The question addressed here is at which pressure the volume per atom of MnGeO3 (R3c) comes to 10.125 Å³, allowing a deviation of 0.020 Å³. Calculations with PBEsol+U, run in VASP, are used to answer it. Calculations in this data set can be run only at 0, 2.5, 5, 7.5 and 10 GPa, and no intermediate settings are available.

At 5 GPa, the starting point, the calculation yields 9.870 Å³.

The value so far was too low, and since pressure lowers the volume per atom, the search moved to 0 GPa, which gave 10.121 Å³. This is within the tolerance of the target, so the search ended here after two runs.